We determine at what pressure the lattice parameter c of CuAu (P4/mmm) comes to 3.49 Å within a tolerance of 0.01 Å. The calculations are carried out with r2SCAN in the unnamed plane-wave code. The setup permits computations at 0, 5, 10 and 20 GPa, and no further settings are included in the series.

We begin at 5 GPa, where the calculation yields 3.53 Å. As the current result is too high and pressure usually shortens the lattice parameters, the search continues on the side this indicates, with 10 GPa. That run gives 3.49 Å. With this value inside the tolerance, the search is complete after two runs.